The aim was a density of 6.907 g/cm³ for HfTi3Si2Ge2 (Pm), within 0.007 g/cm³, by adjusting the strain along [100] under uniaxial stress. All runs were PBEsol calculations in GPAW 26.7.0. We can run at -2, -1, 0, +1 and +2 %, but not at anything in between or beyond those.

I started at 0 %, which gave 6.920 g/cm³. Because stretching a crystal usually lowers its density, a value that is too high tells you which side of the range to search. I therefore went to +2 % and got 6.848 g/cm³. With the target somewhere between the values at 0 % and +2 %, the obvious next step was a run at +1 %. It came out at 6.884 g/cm³. So the search ends without a match. The target, 6.907 g/cm³, falls between the results for the neighbouring settings 0 % and +1 %, and neither is within the tolerance. The closest result is 6.920 g/cm³, for 0 %. On a straight line between the two, the target would be met at about +0.4 %.